## Working out the biaxial strain in the (001) plane needed for a given volume per atom in NbV4Si3 (I4/mcm)

We used VASP with r2SCAN to work out which biaxial strain in the (001) plane gave NbV4Si3 (I4/mcm) a volume per atom of 13.800 Å³, allowing 0.030 Å³ either way. Only the settings 0, +1.2, +2.4 and +3.6 % are admissible for the calculations.

To begin with we ran at 0 %, and the result was 13.587 Å³. At this point the value was too low. We knew that stretching a crystal usually gives it more volume, so we moved to +1.2 %, which gave 13.813 Å³.

That landed within the tolerance, which ended the search. Between the runs, an interpolation put exactly 13.800 Å³ at roughly +1.13 %.